## On the strain along [1-100] under uniaxial stress required for a given volume per atom of HgO (P3_221)

The question is at which strain along [1-100] under uniaxial stress the volume per atom of HgO (P3_221) reaches 16.88 Å³, within 0.01 Å³. I approached it with PBE+D3(BJ) calculations in VASP. Runs are possible at -0.75, 0, +0.75 and +1.5 % and at no other settings.

At +0.75 %, the calculation gives 16.99 Å³.

At this point the result is too high. It is known that stretching a crystal usually gives it more volume, so the search moves to −0.75 %. This gives 16.88 Å³. This meets the target within the tolerance. The search is complete after two runs.